## Finding the biaxial strain in the (001) plane at which MgS (rock salt) reaches a given density

The task is to determine at which biaxial strain in the (001) plane the density of MgS (rock salt) comes to 2.51 g/cm³ within 0.01 g/cm³. Each run is a BLYP+D3 calculation in SIESTA. Runs are available only at -1.5, 0, +1.5 and +3 %, and no intermediate settings may be used.

Our first run is made at 0 %, and it gives 2.56 g/cm³. At this stage the value is too high. It is known that stretching a crystal usually lowers its density, and so the setting +1.5 % should bring the value closer to the target. The run gives 2.51 g/cm³. This is within the tolerance of the target, so the search ends here.